This search looks for the strain along [0001] under uniaxial stress that gives InAlN2 (P3m1) a volume per atom of 13.004 Å³, within 0.005 Å³. All runs use PET-MAD-S 1.6 in UPET. The available settings are 0, +0.5, +1 and +1.5 %, and no others can be run.

Our first run is at 0 %, with a result of 12.901 Å³. We know that stretching a crystal usually gives it more volume. With the current value too low, that points toward +0.5 %, which comes out at 12.934 Å³. A straight line through the last two runs reaches the target at about +1.56 %. The nearest available setting is +1.5 %, which gives 13.001 Å³. This falls inside the tolerance, so the search is finished.

Every run from the steps above, in order:

```
strain (%)  volume per atom (Å³)
0                         12.901
0.5                       12.934
1.5                       13.001
```